Which of 14 crystals of three elements has a formation energy of −0.46 eV/atom, within 0.10 eV/atom? Candidates are calculated one after another with PBE in SIESTA 5.4.2.

Each candidate's volume per atom, taken from earlier calculations, is shown in the following table.

\begin{tabular}{lr}
\hline
candidate & volume per atom (Å³) \\
\hline
WSnC2 (P3m1) & 14.82 \\
TaGaAs (C2) & 16.72 \\
RbNaO6 (I222) & 16.48 \\
CaZn2P2 (P-3m1) & 19.24 \\
TiVSi2 (Cmmm) & 13.91 \\
SiGeSn (Cm) & 26.84 \\
Ga4As3P (I-42m) & 23.41 \\
Li3PO4 (Pmn2\_1) & 10.11 \\
Ga4As3N (Cmmm) & 17.76 \\
Zr5Hf2N7 (C2/m) & 12.09 \\
ZnWO3 (R-3c) & 10.90 \\
HfSiSe4 (Cmmm) & 24.27 \\
NbGaO4 (Cmmm) & 11.38 \\
TaCu2Ir (P4/mmm) & 14.22 \\
\hline
\end{tabular}

Among crystals of three elements, a larger volume per atom has mostly gone with a higher formation energy in earlier results, and the search uses this to choose. The search opens with Ga4As3N, whose formation energy comes out as 0.15 eV/atom. Since the result exceeds the target, TaCu2Ir follows, its volume per atom being smaller at 14.22 Å³. The result is −0.05 eV/atom. With the result too high, NbGaO4 is chosen for its smaller volume per atom of 11.38 Å³. It returns −2.37 eV/atom. Joining the two latest results by a straight line points to a volume per atom of roughly 13.72 Å³. TiVSi2, with 13.91 Å³, is nearest among those left and yields −0.41 eV/atom. That value meets the target of −0.46 eV/atom, so this crystal is the one looked for.